The question here is what biaxial strain in the (10-10) plane brings the density of PtTe2 (CdI2 type) to 10.18 g/cm³, within 0.03 g/cm³. Runs with PBE+D3(BJ) in VASP are used to find it. Within this data set, results can only be looked up at -2, -1, 0, +1 and +2 %.

Starting at 0 %, the calculation gives 10.32 g/cm³.

The value so far is too high. Since stretching a crystal usually lowers its density, the next run uses +1 %, which gives 10.19 g/cm³.

Since this falls within the tolerance, the search is complete.